Finding the share of Ba replaced by Pb that gives BaSe (rock salt) a chosen bulk modulus

We look for the share of Ba replaced by Pb that brings the bulk modulus of BaSe (rock salt) to 47.57 GPa, with a tolerance of 0.40 GPa, using PET-OMAD-S calculations in UPET. The runs are restricted to 0, 25, 75 and 100 %, and no other settings can be used.

A first run at 25 % yields 39.66 GPa.

The value is too low. A second run, at 100 %, is needed to see which direction helps, and it gives 47.73 GPa.

This result is close enough to the target, so no further runs are needed.

Interpolated between the runs, the value of exactly 47.57 GPa lies at about 98.5 %.